The question is which pressure gives Zn2GaSi (Heusler) a lattice parameter a of 6.230 Å, to within 0.010 Å, and it is answered by PBEsol calculations in VASP. Here the available settings are 0, 4, 8 and 12 GPa, and results exist for no others.

We begin at 0 GPa and obtain 6.336 Å. We know that pressure usually shortens the lattice parameters. With the value so far too high, this tells us to continue with 4 GPa, and that run yields 6.235 Å. The result agrees with 6.230 Å to within the tolerance, and no further runs are needed.